Finding the number of layers that gives SnO2 (P6_3mc) a chosen band gap

Target: a band gap of 1.727 eV for SnO2 (P6_3mc), within 0.050 eV. The setting to vary is the number of layers. All runs use LDA in FLEUR MaX-R8.1. Relaxation of the structures was done first, with r2SCAN+D3(BJ). The search is limited to 1, 2, 3 and 5 layers. Runs cannot be made at any other setting.

A first calculation at 1 layer gives 2.728 eV. No setting lies past the one used first. That first value was too high. The search can therefore move in one direction only. It moves to 2 layers, which gives 2.270 eV. Right direction, too small a step. The search continues at 3 layers. It gives 2.053 eV. The change helped but was not enough. A run further on, at 5 layers, gives 1.737 eV. That is close enough to 1.727 eV. No further runs are needed.